## Target band gap: a search over crystals of three elements

This section looks for a band gap of 4.14 eV among 14 crystals of three elements, with a tolerance of 0.20 eV. Calculations use PBE in CP2K and are done one by one. The mean nearest-neighbour distance of each candidate is known from earlier calculations:

<table>
<tr><th>candidate</th><th>structure</th><th>mean nearest-neighbour distance (Å)</th></tr>
<tr><td>Al3BN4</td><td>P3m1</td><td>1.77</td></tr>
<tr><td>Cd3Br4F2</td><td>I4/mmm</td><td>2.45</td></tr>
<tr><td>CdGeAs2</td><td>I-42d</td><td>2.54</td></tr>
<tr><td>CaSO4</td><td>F-43m</td><td>1.62</td></tr>
<tr><td>ZrSi3O8</td><td>C222</td><td>1.82</td></tr>
<tr><td>FeSeS</td><td>P2_12_12</td><td>2.28</td></tr>
<tr><td>MgIn2O4</td><td>spinel</td><td>2.12</td></tr>
<tr><td>Ga2SbP</td><td>P-4m2</td><td>2.50</td></tr>
<tr><td>Y2ZnSe4</td><td>spinel</td><td>2.63</td></tr>
<tr><td>Cs6Br4O</td><td>R-3c</td><td>3.24</td></tr>
<tr><td>Si7Ge8C</td><td>Cm</td><td>2.30</td></tr>
<tr><td>Zr4WC5</td><td>R-3m</td><td>2.29</td></tr>
<tr><td>Si4SnC5</td><td>I-4m2</td><td>1.93</td></tr>
<tr><td>PtIr3Ge4</td><td>Pm</td><td>2.50</td></tr>
</table>

Earlier data on crystals of three elements show a trend. A larger mean nearest-neighbour distance mostly comes with a smaller band gap.

A first calculation on Zr4WC5 gives 0.00 eV.

This is too low. A crystal with a smaller mean nearest-neighbour distance is next: Al3BN4, with 1.77 Å. It gives 4.35 eV.

From a straight line through the last two points, the target lies near a mean nearest-neighbour distance of 1.80 Å. We take ZrSi3O8, at 1.82 Å, and get 4.23 eV.

That is within the tolerance, so this crystal is the one sought. The search took three runs.